# Finding a crystal with the wanted bulk modulus among crystals that contain silver

Using PBEsol in the unnamed code, we go through 10 crystals that contain silver one by one, looking for a bulk modulus of 68.1 GPa within 3.0 GPa.

Below is the formation energy of each candidate, as found in earlier calculations.

```
candidate    structure  formation energy (eV/atom)
Al3CoAg           P3m1                      -0.303
Al5Ag             P2/m                      -0.013
AlCuAg2           P3m1                      -0.023
Al2NiAg        Heusler                      -0.294
TiTaAg2          P-6m2                       0.205
AlCu2Ag          P-3m1                      -0.015
ZnAg2SnS4        I-42m                      -0.388
CaMgGaAgSe4        I-4                      -0.920
Y4GaAgHg2         R-3m                      -0.544
ScAg         CsCl type                      -0.307
```

Among crystals that contain silver, a higher formation energy has mostly gone with a higher bulk modulus in earlier results. We use that to guide the choice.

To start, we calculate Al5Ag and get 88.3 GPa. The value lies above the target, and Al2NiAg, whose formation energy of -0.294 eV/atom is lower, is tried next. The result is 141.9 GPa. The step to Al2NiAg went against expectations and away from the target. The formation energy alone does not decide the outcome, and we continue from here. Being too high, this points towards a lower formation energy. The candidate CaMgGaAgSe4, with a formation energy of -0.920 eV/atom, gives 47.9 GPa. Too low a value calls for a higher formation energy. The candidate ZnAg2SnS4, with -0.388 eV/atom, is calculated next and gives 66.1 GPa. So this is the one, and no further candidates need checking.